Using PET-OMAD-S in UPET 0.3.1, the transverse speed of sound of 10 crystals of two elements is calculated one at a time until one comes to 2.87 km/s, within 0.05 km/s. Earlier calculations give the mean nearest-neighbour distance for every candidate, as follows:

```
candidate     structure  mean nearest-neighbour distance (Å)
CdPt            WC type                                 2.82
Rb2S       antifluorite                                 3.32
InAs          rock salt                                 2.83
TiH2             I4/mmm                                 1.89
AlAg           I4_1/amd                                 2.81
Pd3Rh        Cu3Au type                                 2.72
Bi4Te3             R-3m                                 3.10
Mg2Si      antifluorite                                 2.74
Pt3Sn        Cu3Au type                                 2.83
V2O3               R-3m                                 1.76
```

For crystals of two elements, earlier results suggest that the mean nearest-neighbour distance and the transverse speed of sound mostly move in opposite directions: a larger mean nearest-neighbour distance tends to mean a lower transverse speed of sound. I chose the candidates with this in mind.

1. First came Pt3Sn. Its transverse speed of sound came out at 1.83 km/s.
2. Too low, so the search moved to a smaller mean nearest-neighbour distance. The next candidate, TiH2 with 1.89 Å, gave 2.16 km/s.
3. That is too low, so the next candidate has a smaller mean nearest-neighbour distance: V2O3, with 1.76 Å. It gave 2.90 km/s.

Since that is close enough to 2.87 km/s, this crystal is the one the search was meant to find, and the search ends after three runs.